For CoNi2Cu (R3m), we search for the strain along [11-20] under uniaxial stress that brings the density to 8.865 g/cm³, allowing a deviation of 0.009 g/cm³. All runs use PBE in VASP. Only the following settings are available for runs: -2.4, -1.2, 0, +1.2 and +2.4 %.

A first calculation at 0 % yields 8.947 g/cm³.

The value so far is too high. Since stretching a crystal usually lowers its density, the next setting should be +1.2 %. The run at +1.2 % gives 8.904 g/cm³.

The linear estimate from the last two runs is about +2.3 %. The nearest setting we can use is +2.4 %, and it yields 8.863 g/cm³.

That is within the tolerance, and the search is complete.